Search over the biaxial strain in the (0001) plane for GaInSeS (P3m1), target band gap 0.181 eV, tolerance 0.010 eV. Method LDA, program CP2K 2026.2. Before these calculations, each structure was relaxed with PBE+D3(BJ). Available settings for the runs: 0, +1.5, +3 and +4.5 %. No other values can be run.

Run 1, at 0 %, gives 0.510 eV. The starting setting was the end of the available range, and its value was too high. The search can move in one direction only. Next: +1.5 %, giving 0.304 eV. A linear estimate gives about +2.4 %. Run at +3 %, nearest possible: 0.187 eV. The run at +3 % gives 0.187 eV, which meets the target. Runs made: three runs.

For reference, the full sequence of runs is tabulated below.

```
strain (%)  band gap (eV)
0                   0.510
1.5                 0.304
3                   0.187
```